We have 9 crystals that contain oxygen and want the one whose effective electron mass is 0.564 mₑ, give or take 0.060 mₑ. Using HISS in the unnamed code, we compute the effective electron mass candidate by candidate. The table lists the band gap of each candidate, as known from earlier calculations.

| candidate | band gap (eV) |
|---|---|
| HfVSn2O8 (Immm) | 4.07 |
| Sc2TaN3O (Immm) | 1.52 |
| Zn2SiSnO6 (R3) | 5.46 |
| GdGaO3 (C2/m) | 5.74 |
| GdYSc2O6 (Pmn2_1) | 7.20 |
| Lu2TaN3O (Immm) | 1.77 |
| CaGeO3 (cubic perovskite) | 4.12 |
| SrCaGe2O6 (Pmma) | 3.73 |
| BaSrZr2O6 (Imm2) | 5.87 |

We can use a trend from earlier results. For crystals that contain oxygen, the effective electron mass is mostly larger where the band gap is larger. The first candidate, GdGaO3, comes out at 0.404 mₑ. That is too low, so next we take a crystal with a larger band gap: BaSrZr2O6, whose band gap is 5.87 eV. It gives 0.596 mₑ. That matches 0.564 mₑ within the tolerance, so this crystal is our answer.